The question here: at what biaxial strain in the (10-10) plane does the mean nearest-neighbour distance of K2PdC2 (P-3m1) reach 2.085 Å, within 0.001 Å? We answer it with PET-OMAD-S calculations in UPET 0.3.1. Keep in mind that the runs are limited to -2.25, -1.5, -0.75 and 0 %.

We start at 0 % and get 2.095 Å.

We are too high at the moment. Recall that stretching a crystal usually moves its atoms apart. Following that, we try -1.5 % next, which gives 2.075 Å.

Drawing a straight line through the last two results, we expect the target at about -0.75 %. At -0.75 %, the nearest setting we can use, the result is 2.085 Å.

That meets the target, so we stop after three runs.